**Choice of biaxial strain in the (010) plane for a target band gap of GaAlN2 (Pm)**

We search for the biaxial strain in the (010) plane that brings the band gap of GaAlN2 (Pm) to 3.9 eV, within 0.1 eV, using HSE06@PBE calculations in GPAW 26.7.0. The crystal structures were relaxed beforehand with PBEsol. Only the settings -2.4, -1.2, 0, +1.2 and +2.4 % are accessible to the calculations.

The first run, at 0 %, gives 4.3 eV.

This is too high, and one run does not show which way to go. A second run at +2.4 % gives 3.8 eV. The result meets the target of 3.9 eV within tolerance, so the search stops here, after two runs.